# Finding the share of Te replaced by S that gives AgInTe2 (I-42d) a chosen lattice parameter a

r2SCAN calculations in VASP 6.6.1 are used to find the share of Te replaced by S at which the lattice parameter a of AgInTe2 (I-42d) equals 5.9840 Å to within 0.0300 Å. Runs are available at 0, 25, 75 and 100 % and at no other settings.

Starting at 75 %, we get a result of 6.0432 Å. That is above the target. To learn which way to go we need a second point, and at 0 % the result is 6.5147 Å. The direction was wrong. A run at 100 %, on the other side, yields 5.8919 Å. The search ends without a match. The target of 5.9840 Å falls between the results of 75 % and 100 %, which are adjacent among the available settings, yet neither comes within the tolerance. Of the two, 75 % is closer, at 6.0432 Å, and linear interpolation puts the target near 85 %.

For reference, the runs are listed below in the order in which they were made.

| share replaced (%) | a (Å) |
|---|---|
| 75 | 6.0432 |
| 0 | 6.5147 |
| 100 | 5.8919 |